Screening crystals of space group I4/mmm by mean nearest-neighbour distance

One at a time, 13 crystals of space group I4/mmm are calculated with LDA in VASP 6.6.1 until one shows a mean nearest-neighbour distance of 2.056 Å, within 0.030 Å.

Each candidate's mean atomic mass is known beforehand and appears in the table below.

```
candidate,mean atomic mass (u)
Cu3Pd,74.26
Ti3Nb2N5,39.94
NaBrF,40.63
HfTi2CN2,52.37
C,12.01
In4Pd3,111.22
MgAg3,86.98
ZrTi4N5,35.27
Sc2GaN3,33.61
Sr2CuO4,43.25
MoAs2,81.93
LaNi2Ge2,80.31
LiAu3,149.46
```

Since earlier results for crystals of space group I4/mmm show a higher mean atomic mass mostly going with a larger mean nearest-neighbour distance, the candidates are chosen accordingly.

Calculated first, Ti3Nb2N5 gives 2.098 Å. With the result above the target, ZrTi4N5 is chosen for its lower mean atomic mass of 35.27 u. It gives 2.068 Å. Since this is within the tolerance of the target value, this crystal is the one that was looked for, found after two runs.